Calculations with r2SCAN in VASP 6.6.1 were used to find the share of P replaced by Te at which Na3AlP2 (Ibam) attains a lattice parameter a of 6.901 Å, within 0.008 Å. No settings other than 0, 6.25, 12.5 and 25 % can be used in the calculations.

At 6.25 %, the first calculation yielded 6.831 Å. As the value was too low and the direction of change was not yet known, a second run was made at 0 %. It gave 6.743 Å. According to a straight line through the two latest results, the target lies at about 11.2 %. At 12.5 %, the nearest possible setting, 6.844 Å was obtained. By a linear estimate, the target is reached at about 19.6 %. The run at the nearest setting, 25 %, yielded 6.902 Å. This meets the target of 6.901 Å: at 25 %, 6.902 Å is obtained. The search required four runs.

In the following table, each run is listed in the order of its execution.

\begin{tabular}{lr}
\hline
share replaced (\%) & a (Å) \\
\hline
6.25 & 6.831 \\
0 & 6.743 \\
12.5 & 6.844 \\
25 & 6.902 \\
\hline
\end{tabular}